### Lattice parameter a of AlPb2BiO6 (Fm-3m) as a function of pressure

For AlPb2BiO6 (Fm-3m), the pressure that gives a lattice parameter a of 7.91 Å within 0.01 Å is determined with SevenNet-l3i5, using SevenNet. Only the settings 0, 4, 8 and 12 GPa are available for runs.

The search is started at 4 GPa, where 8.03 Å is obtained. Because pressure usually shortens the lattice parameters, and the value so far is too high, the search was moved to 12 GPa. A value of 7.92 Å was found. The result is close enough to 7.91 Å, so the search is ended. In total, two runs were made.